The aim was to find, among 10 crystals of space group R3, a crystal whose band gap equals 5.4 eV to within 0.1 eV. Each candidate was calculated in turn using HSE06 in the unnamed code.

For reference, the previously calculated formation energy of each candidate is given in the table.

| candidate | formation energy (eV/atom) |
|---|---|
| Ru8SiGe7 | -0.50 |
| HfZn2SnO6 | -2.11 |
| HfZn2SiO6 | -2.44 |
| LiTaNbAgO6 | -2.35 |
| TiZn2GeO6 | -2.04 |
| ZnCdSn2O6 | -1.50 |
| Zn2GeSnO6 | -1.59 |
| Gd3GaO6 | -3.04 |
| TiZn2PbO6 | -1.75 |
| Zn4SiGe3O12 | -1.71 |

Earlier data for crystals of space group R3 suggest that the formation energy and the band gap vary in opposite directions: where the formation energy is higher, the band gap is mostly smaller. The choice of candidates followed this pattern.

1. The initial candidate was Ru8SiGe7, whose band gap came out at 0.6 eV.
2. With the result below the target, the search moved to HfZn2SiO6, whose formation energy is lower at -2.44 eV/atom, and obtained 5.4 eV.

This crystal thus satisfies the target of 5.4 eV and concludes the search.